Goal: find, among 13 crystals of three elements, a crystal whose band gap is 3.469 eV within 0.200 eV. Calculations use r2SCAN0 in VASP, one candidate at a time. Relaxation of the structures was done separately, with r2SCAN, ahead of these runs. For guidance, the table gives the known mean atomic mass of every candidate.

| candidate | structure | mean atomic mass (u) |
|---|---|---|
| BaAsH | R3m | 71.09 |
| Ag2GeS3 | Cmc2_1 | 64.09 |
| HfSiC2 | P3m1 | 57.65 |
| PtSnSe4 | Imma | 104.95 |
| BaPH | R3m | 56.44 |
| Si2N2O | Cmc2_1 | 20.04 |
| SrAl2P2 | P6_3/mmc | 40.71 |
| Na2SiO3 | Cmc2_1 | 20.34 |
| MnSnO3 | R-3 | 44.33 |
| Al2PN | R3m | 24.74 |
| KMgF3 | cubic perovskite | 24.08 |
| InAlN2 | I-42d | 42.45 |
| VInO4 | P2/c | 38.29 |

Earlier results for crystals of three elements show that those with a higher mean atomic mass mostly have a smaller band gap. This guides the choice among the candidates.

BaPH is calculated first and gives 2.328 eV. With the value too low, InAlN2 comes next for its lower mean atomic mass of 42.45 u, and it gives 3.515 eV. Close enough to 3.469 eV. This crystal is the one, found after two runs.